The search concerned LaYAl2O6 (R32): at which biaxial strain in the (0001) plane would its in-plane stress be -5.25 GPa, within 0.90 GPa? It was carried out with PBEsol in VASP. No settings other than -2, -1, +1 and +2 % could be used for the runs.

The first run, at +1 %, gave 4.51 GPa.

So far the result had been too high. It is known that more stretching needs more tensile stress. The search therefore moved to -2 %, and this gave -10.02 GPa.

By a linear estimate through the last two points, the target lay at about -1.0 %. At -1 %, the nearest setting that could be used, the result was -4.84 GPa.

With this value inside the tolerance, the search was complete after three runs.